The strain along [110] under uniaxial stress at which the maximum zone-centre phonon frequency without LO shift of BAs (zinc blende) reaches 699 cm⁻¹, within 1 cm⁻¹, was sought by calculations at the PBEsol level with VASP. No runs can be carried out except at -2.25, -1.5, -0.75 and 0 %.

At 0 %, a value of 691 cm⁻¹ was obtained in the first run. A value below the target was obtained in the first run, which used a setting at one end of the range. The search is therefore continued on the one remaining side, with −1.5 %. The result is 705 cm⁻¹. According to a straight line through the last two runs, the target lies at about −0.86 %. The closest setting available, −0.75 %, gave 699 cm⁻¹. The tolerance is met, and the search is concluded with three runs in total.